Sought is a crystal among 11 crystals of space group C2/m whose Young's modulus is 350.8 GPa (within 10.0 GPa). Candidates are calculated one after the other with PET-OMAD-S, using UPET.

From earlier calculations, the following values of mean nearest-neighbour distance are available for the candidates:

```
candidate   mean nearest-neighbour distance (Å)
W3Mo2Si10                                2.5918
Ge4Te2SeS                                2.7751
Ta2Nb2VN5                                2.1343
YTlTeS                                   2.9160
Ta3WO8                                   1.9962
Ti6C5                                    2.0674
Ti4Ta3VC8                                2.1477
GeSnSeS3                                 2.4752
SrCaMg4Sb4                               2.9253
Ge4TeSe2S                                2.7597
VW2Si4Ge2                                2.5790
```

Among crystals of space group C2/m, a larger mean nearest-neighbour distance has mostly been found together with a lower Young's modulus in earlier results. The choice of the next candidate was guided by this.

A first calculation for Ge4Te2SeS yields 81.1 GPa. The value lies below the target, and a candidate with a smaller mean nearest-neighbour distance is taken: Ti4Ta3VC8 (2.1477 Å), which gives 409.4 GPa. The result is above the target. VW2Si4Ge2, whose mean nearest-neighbour distance is larger (2.5790 Å), is calculated next, and 353.9 GPa is obtained. This crystal matches the target of 350.8 GPa within the tolerance and is taken as the result of the search.